The search covers 9 crystals that contain arsenic. For each candidate, VASP calculates the volume per atom with PBEsol. The target is 22.93 Å³, with a tolerance of 0.40 Å³. The table below gives the known mean atomic mass of each candidate.

```
candidate,mean atomic mass (u)
NiAsSe (P2_13),70.86
SnAs (zinc blende),96.82
ZnGaAsS (R3m),60.52
Fe2AsCl (R3m),55.52
MgCdAs2O7 (C2),36.23
ZnAgAsO4 (I-4),44.60
GaSb2AsP2 (I-4m2),75.02
ScAs (NiAs type),59.94
InTlPt10AsP (Pmm2),169.71
```

For crystals that contain arsenic, earlier results show a trend. Where the mean atomic mass is higher, the volume per atom is mostly larger. The choice of candidates follows this trend. The first candidate is NiAsSe. Its volume per atom comes out as 16.10 Å³. This result is too low. The next candidate therefore has a higher mean atomic mass. It is SnAs, with a mean atomic mass of 96.82 u. Its result is 31.86 Å³. The linear estimate through the last two points is a mean atomic mass of about 82.11 u. No remaining candidate matches it exactly. GaSb2AsP2 is nearest, at 75.02 u, and gives 25.52 Å³. The interval for the wanted mean atomic mass is now bounded by 70.86 u and 75.02 u. This interval follows from the results so far and the search rule. No untried candidate lies inside it, so the search ends here. In total, three runs were made. The nearest value came from GaSb2AsP2, at 25.52 Å³.